We search 11 crystals of four elements for a density of 5.25 g/cm³, allowing 0.20 g/cm³. One candidate at a time is calculated with PBE in CP2K. For all candidates, the mean atomic mass is known in advance:

| candidate | structure | mean atomic mass (u) |
|---|---|---|
| AlInTeC | R3m | 70 |
| MgGeC2N4 | C2/m | 22 |
| Ti2NbSiC2 | P-6m2 | 40 |
| LaLuSc2O6 | Pm | 50 |
| ZrTiNb2N4 | C2/m | 48 |
| Co2Pt2Si3Ge | Pm | 83 |
| NiPt3Si3Ge | Pm | 100 |
| ScBiTeO2 | I4mm | 83 |
| Si5Ge3SnC3 | Cm | 43 |
| Zr4HfTa2N7 | C2/m | 72 |
| SiGe3N4O2 | P1 | 33 |

The choice of candidate rests on a trend from earlier results for crystals of four elements. Those with a higher mean atomic mass mostly show a higher density.

1. For the first candidate, ScBiTeO2, the result is 7.30 g/cm³.
2. The value exceeds the target. A crystal with a lower mean atomic mass is next, AlInTeC with 70 u, and it gives 5.53 g/cm³.
3. This is too high, so the next candidate has a lower mean atomic mass: ZrTiNb2N4, at 48 u. It gives 7.20 g/cm³.
4. The rule of thumb fails for ZrTiNb2N4, whose result moved away from the target. The mean atomic mass is therefore not the only thing that counts. To lower the value, a candidate with a lower mean atomic mass was selected. SiGe3N4O2, with 33 u, gave 4.03 g/cm³.
5. The linear estimate from the last two results places the target near a mean atomic mass of 39 u. The closest candidate left is Ti2NbSiC2 (40 u), which yields 5.37 g/cm³.

Its value matches the target of 5.25 g/cm³ within the tolerance, so this is the crystal we were looking for.